Which of 13 crystals that contain scandium has a band gap of 4.75 eV within 0.10 eV? To answer this, the band gap was calculated candidate by candidate using AM05 in VASP. Prior to these calculations, the crystal structures were relaxed with PBEsol.

Known values of the mean atomic mass for the candidates are as follows.

```
candidate           mean atomic mass (u)
YScIn2N4 (P2/m)                     52.4
ScAlIn4As5N (P3m1)                  76.7
Sr2ScReO6 (Fm-3m)                   50.2
ScAlO3 (R3c)                        24.0
ScAgS2 (R3m)                        54.2
ScInSi2O7 (C2)                      29.8
ScAl2GaInN5 (Cm)                    35.3
ScIn4SbAs5N (P3m1)                  84.6
Sc3InN4 (I4/mmm)                    38.2
ScCd4 (I4/m)                        98.9
ScInN2 (R-3m)                       46.9
Ca2ScReO6 (Fm-3m)                   40.7
YSc2N3 (Immm)                       36.8
```

For crystals that contain scandium, earlier results indicate that the band gap tends to be smaller when the mean atomic mass is higher. This was used to select the next candidate.

The first candidate is ScIn4SbAs5N, with a band gap of 0.00 eV. The result is too low. The next candidate, ScInSi2O7, has a lower mean atomic mass (29.8 u) and gives 3.69 eV. This is below the target, so a crystal with a lower mean atomic mass was chosen next: ScAlO3, whose mean atomic mass is 24.0 u. It gives 4.75 eV. This crystal meets the criterion, and the search stops here.